The task is to find, among 9 films with (10-10) faces, one whose electron affinity equals 3.688 eV within 0.060 eV. Each candidate is calculated in turn with the unnamed code at the r2SCAN level. The calculations were performed on structures previously relaxed at the PBE level.

Values of the band gap are available for all candidates from earlier calculations. They are set out in the following table.

```
candidate           crystal structure                     film  band gap (eV)
ZnS(10-10)                     P6_3mc                   10.0 Å          2.366
MgZn3CdGeO6(10-10)                  –  10 Å, Ge at the surface          1.631
MgZn3CdCuO6(10-10)                  –  10 Å, Cu at the surface          0.970
MgZn3CdHgO6(10-10)                  –  10 Å, Hg at the surface          1.583
Zn4NiO5(10-10)                      –  14 Å, Ni at the surface          1.103
CoF3(10-10)                      R-3c                    7.4 Å          0.979
CdS(10-10)                   wurtzite                   18.1 Å          1.685
MgZn3Cd2O6(10-10)                   –  10 Å, Cd at the surface          1.486
Al5InN6(10-10)                   P31m                   14.4 Å          2.909
```

In earlier results for films with (10-10) faces, the band gap and the electron affinity mostly change in opposite directions: a larger band gap is accompanied by a smaller electron affinity. The choice of candidates follows this trend. For MgZn3CdHgO6(10-10), the first candidate, an electron affinity of 4.681 eV is calculated. As the value lies above the target, ZnS(10-10) is selected, having a larger band gap of 2.366 eV. It gives 3.727 eV. The search is ended here, since this crystal is the one sought. It was found after two runs.